Here the task is to pick, out of 13 crystals of space group P-6m2 that contain carbon, one whose mean nearest-neighbour distance is 2.439 Å, within 0.020 Å. Each candidate is run separately with PET-OMat-S in UPET 0.3.1. Already known for every crystal is the mean atomic mass, given in the table below.

| candidate | mean atomic mass (u) |
|---|---|
| TiMoC2 | 42.0 |
| ZrWC2 | 74.8 |
| Ba2ScAsC | 81.3 |
| V2CN | 32.0 |
| Ta2NbC3 | 81.8 |
| TiNb2CN2 | 45.6 |
| ScNbInC | 66.2 |
| ScTaInC | 88.2 |
| Au6TeC | 165.2 |
| TiNbInC | 66.9 |
| Cr4AlPbC2 | 58.3 |
| Ti4AlSnC2 | 45.1 |
| Ag6TeC | 98.4 |

For crystals of space group P-6m2 that contain carbon, earlier results suggest that a higher mean atomic mass usually comes with a larger mean nearest-neighbour distance, so the choice follows that trend.

1. Starting with TiNbInC, the result is 2.377 Å.
2. That is too low, so a crystal with a higher mean atomic mass comes next: ZrWC2, whose mean atomic mass is 74.8 u. It gives 2.228 Å.
3. Against expectation, ZrWC2 lands further from the target, which shows that mean atomic mass isn't the only factor. To bring the value up, Ag6TeC is next, as its mean atomic mass is higher (98.4 u). The result is 2.486 Å.
4. The last two results, joined by a straight line, reach the target at a mean atomic mass of about 94.1 u. So next is ScTaInC, with 88.2 u, giving 2.440 Å.

It falls within the tolerance, so the crystal has been found.